Goal: a formation energy of -0.588 eV/atom, with a tolerance of 0.090 eV/atom. Candidates: 14 crystals that contain zinc. Method: PBEsol in VASP 6.6.1, one crystal per run.

Known from earlier calculations, the volume per atom values of the candidates are as follows.

```json
[
  {"candidate": "Zn2CuO3 (C2)", "volume per atom (Å³)": 11.6},
  {"candidate": "ZnPbSe2 (P6_3mc)", "volume per atom (Å³)": 29.0},
  {"candidate": "ZnHg2PbTe4 (Aem2)", "volume per atom (Å³)": 35.5},
  {"candidate": "MgZnO2 (P4mm)", "volume per atom (Å³)": 9.6},
  {"candidate": "Mn5ZnO8 (F-43m)", "volume per atom (Å³)": 9.7},
  {"candidate": "Zn4SeS3 (Cm)", "volume per atom (Å³)": 20.0},
  {"candidate": "Zn4SnSe2S3 (R3m)", "volume per atom (Å³)": 22.7},
  {"candidate": "Zn11Co2 (I-43m)", "volume per atom (Å³)": 13.1},
  {"candidate": "Mg5ZnO6 (Cmmm)", "volume per atom (Å³)": 9.4},
  {"candidate": "MgZn3Cd2S6 (P31m)", "volume per atom (Å³)": 21.5},
  {"candidate": "LiZnCu2 (Heusler)", "volume per atom (Å³)": 12.0},
  {"candidate": "Zn3In2Pt3 (Pmm2)", "volume per atom (Å³)": 16.1},
  {"candidate": "Ca4ZnCdN4 (Cmmm)", "volume per atom (Å³)": 16.3},
  {"candidate": "Sc2Zn3O6 (R3m)", "volume per atom (Å³)": 12.1}
]
```

For crystals that contain zinc, a larger volume per atom has mostly come with a higher formation energy in earlier results, and the choice uses this.

A first run on Ca4ZnCdN4 returns a formation energy of -0.713 eV/atom.

Too low. A crystal with a larger volume per atom comes next: Zn4SeS3, at 20.0 Å³. It gives -0.766 eV/atom.

The rule of thumb fails for Zn4SeS3, whose result drifted from the target. More than volume per atom is at work. To bring the value up, the next candidate has a larger volume per atom: MgZn3Cd2S6 (21.5 Å³). It returns -0.824 eV/atom.

Against the tendency, MgZn3Cd2S6 landed further from the target. Clearly volume per atom alone does not decide. To bring the value up, the next candidate has a larger volume per atom: Zn4SnSe2S3 (22.7 Å³). It returns -0.596 eV/atom.

With this result, the crystal sought is identified.